**Strain along [010] under uniaxial stress required for a target volume per atom in Ga7InSe4S4 (Cm)**

The question was at which strain along [010] under uniaxial stress the volume per atom of Ga7InSe4S4 (Cm) reached 24.184 Å³, within 0.030 Å³. It was answered with PBE+D3 calculations in SIESTA 5.4.2. Runs were available for -2, -1, 0, +1 and +2 %, and only for these.

The run at +2 % came first and yielded 24.703 Å³. It is known that stretching a crystal usually gives it more volume. With the value too high, +1 % was chosen next and gave 24.588 Å³.

Taking a straight line through the previous two runs, the target lay at about -2.5 %. -2 % was the nearest setting available and gave 24.195 Å³. Since this met the target within the tolerance, the search was complete after three runs.